Here is how I searched 12 crystals that contain arsenic for a band gap of 1.10 eV, within 0.05 eV. The runs used PBEsol+D3 in SIESTA, one candidate at a time. Earlier calculations give the volume per atom for each candidate:

```
candidate   structure  volume per atom (Å³)
In4As3P         P-43m                27.501
Al4As3P         P-43m                22.306
Ga4As3P         P-43m                22.010
Al3BAs4         P-43m                20.408
Ga3InAs4        P-43m                23.957
Al3AsP2          Imm2                21.221
Ga6Sb2As3P         P1                24.089
AlInAsP           R3m                23.983
Ga3As2P         I-4m2                21.871
In3SbAsP         Imm2                29.073
AlTlAsP           R3m                24.737
Al4AsP3         P-43m                21.054
```

For crystals that contain arsenic, earlier results show a clear trend. A larger volume per atom usually means a smaller band gap. So I picked candidates with that in mind.

1. Ga4As3P came first, with a result of 0.89 eV.
2. The result was below the target. So I went to a smaller volume per atom and chose Al4AsP3 (21.054 Å³). That gave 1.11 eV.

That matches 1.10 eV within the tolerance. This is the one. It took two runs.